### Searching crystals of space group Cm for a target Debye temperature

One candidate at a time, Stillinger-Weber calculations in LAMMPS give the Debye temperature of 11 crystals of space group Cm, until one reaches 172 K within 4 K.

The candidates and their mean nearest-neighbour distances, as found in earlier calculations, are these:

| candidate | mean nearest-neighbour distance (Å) |
|---|---|
| Cd2SeS | 2.55 |
| Cd3Hg3Te3SeS2 | 2.62 |
| Cd3HgTe2S2 | 2.61 |
| ZnCdHg4Te3Se3 | 2.64 |
| ZnCdTe2 | 2.69 |
| Zn2Cd2SeS3 | 2.43 |
| Zn10TeSe8S | 2.44 |
| Cd6TeSe5 | 2.63 |
| ZnCd2Hg3Te3Se3 | 2.64 |
| ZnHg3Se2S2 | 2.48 |
| ZnCd4Se5 | 2.56 |

Previous work on crystals of space group Cm shows that their mean nearest-neighbour distances and Debye temperatures mostly move in opposite directions, which guides the selection.

1. The first candidate is Cd3HgTe2S2, with a Debye temperature of 213 K.
2. Since the value exceeds the target, ZnCdHg4Te3Se3 follows, with a larger mean nearest-neighbour distance of 2.64 Å. It yields 173 K.

With a value this close to the target of 172 K, this crystal is the answer, found after two runs.